Here we search for a band gap of 1.67 eV, within 0.10 eV, among 11 crystals that contain scandium. Candidates are calculated one at a time with AM05 in VASP 6.6.1.

Earlier calculations give the mean nearest-neighbour distance of each candidate, listed in the table below.

```
candidate,structure,mean nearest-neighbour distance (Å)
ScTa,P4/mmm,2.8525
Sc3Al3Ga2Ru,P-62m,2.6438
LaScO3,cubic perovskite,2.1834
Sc3GaN4,P-43m,2.0317
ScPb2SbO6,Fm-3m,2.1619
Sc3CoCu2,P-3m1,2.7079
ScGaN2,R-3m,2.1638
ScAs,rock salt,2.7077
ScPS4,I-4,2.1238
ScN,rock salt,2.2363
Sc2AlInO6,R3,1.9810
```

Earlier results tell us something useful here: among crystals that contain scandium, the band gap is mostly smaller when the mean nearest-neighbour distance is larger. The choice of candidates follows this trend.

Starting with ScN, we get a band gap of 0.00 eV.

That is too low, so the next candidate should have a smaller mean nearest-neighbour distance: Sc2AlInO6, with 1.9810 Å. It gives 3.83 eV.

A straight line through the last two results puts the target at a mean nearest-neighbour distance of about 2.1250 Å. Of the remaining candidates, ScPS4 (2.1238 Å) comes nearest, and it gives 1.50 eV.

We need a higher result, which points to a smaller mean nearest-neighbour distance. Sc3GaN4, with 2.0317 Å, gives 1.99 eV.

This is where the search stops without a match. Going by the results so far and the rule we used to pick candidates, the crystal we want should have a mean nearest-neighbour distance between 2.0317 Å and 2.1238 Å. None of the untried candidates falls in that window. The closest we got was ScPS4, with 1.50 eV.